For Ti2TeSe3 (P3m1), the share of Se replaced by S is sought that brings the lattice parameter c to 12.6888 Å, within 0.0300 Å, using LDA calculations in SIESTA. No setting other than 0, 33.3, 66.7 and 100 % can be run.

The first run, at 100 %, gives 12.1419 Å. Starting from an end of the range gave a value that was too low. All remaining settings lie on one side, and 66.7 % is next. The result is 12.4181 Å.

Drawing a straight line through the last two points puts the target near 34 %. At 33.3 %, the nearest available setting, the value is 12.5312 Å. Still short of the target after a step in the right direction. Going on to 0 % gives 12.6873 Å. This matches the target within the tolerance. The search ends here, after four runs.